The aim is to find the strain along [010] under uniaxial stress at which SnS (Cmcm) has a volume per atom of 23.84 Å³, within 0.03 Å³. Each run is an r2SCAN+rVV10 calculation in VASP. Calculations are limited to -1.6, -0.8, 0, +0.8 and +1.6 %.

The search begins at +0.8 %, which gives 24.05 Å³. The current value is too high. Since stretching a crystal usually gives it more volume, the next run uses 0 %, which gives 23.90 Å³. The direction was right, but the step was too short. Continuing to -0.8 % gives 23.74 Å³. -0.8 % and 0 % are adjacent and their results straddle 23.84 Å³. Neither is close enough. 0 % gives the smaller deviation, with 23.90 Å³. On a straight line, 23.84 Å³ would be reached at about -0.30 %.